Target: volume per atom of CaSn3 (Cu3Au type) at 27.00 Å³ ± 0.03 Å³. Variable: biaxial strain in the (001) plane. Method r2SCAN, program GPAW. Runs are available only at -0.75, 0, +0.75 and +1.5 %.

The first calculation, at +0.75 %, gives 26.80 Å³.

Because stretching a crystal usually gives it more volume, a value that is too low calls for a step toward +1.5 %. Run at +1.5 %: 27.00 Å³.

This is within the tolerance around the target of 27.00 Å³, so the search ends here after two runs.